## Matching of a target mean nearest-neighbour distance within a set of crystals that contain lutetium

Calculations with PBE in the unnamed code are used to find, among 10 crystals that contain lutetium, a crystal whose mean nearest-neighbour distance equals 2.07 Å to within 0.03 Å. Only one candidate is calculated at a time.

The table below summarizes the mean atomic mass of each candidate, which does not need to be calculated.

```
candidate,structure,mean atomic mass (u)
Lu2Ni3Si5,Ibam,66.6
KLuAg8Sb4,C2/m,111.7
LuZrAu4,C2/m,175.7
LuMnCoSi2,I-4m2,69.0
LuScS2,P4/mmm,71.0
Gd4Lu3ScO12,P-1,69.5
Lu3ScAl2Ga2O12,R3,47.8
LuNbO4,P-4m2,55.3
LuZrAuPt3,Cm,174.7
LuZrPt4,C2/m,174.4
```

For crystals that contain lutetium, a higher mean atomic mass has been found in earlier results to go mostly with a larger mean nearest-neighbour distance, and the selection was guided accordingly.

1. Starting with Gd4Lu3ScO12, a value of 2.19 Å is obtained.
2. This result is too high, so a crystal with a lower mean atomic mass is taken next: LuNbO4, with a mean atomic mass of 55.3 u. It gives 2.07 Å.

This crystal is thus the one sought, and no further candidates were calculated. In total, two runs were made.